Search over biaxial strain in the (001) plane for the minimum direct gap of WMoSe2S2 (Pm)

Target for WMoSe2S2 (Pm): minimum direct gap of 1.71 eV, tolerance 0.01 eV. The setting varied is biaxial strain in the (001) plane. Calculations use GLLB-SC in GPAW 26.7.0. Structures were relaxed beforehand with PBE+D3(BJ). We can compute at -4.5, -3, -1.5 and 0 %, and at no setting in between.

Run 1: 0 %, result 1.77 eV. Run one sat at the edge of the available settings and came out too high. With one side left to search, -3 % is next. Result: 1.66 eV. Drawing a line through the last two results gives about -1.6 %. At -1.5 % the result is 1.71 eV. That meets the target of 1.71 eV within tolerance. Search closed after three runs.

Runs so far, in the order they were carried out:

| strain (%) | minimum direct gap (eV) |
|---|---|
| 0 | 1.77 |
| -3 | 1.66 |
| -1.5 | 1.71 |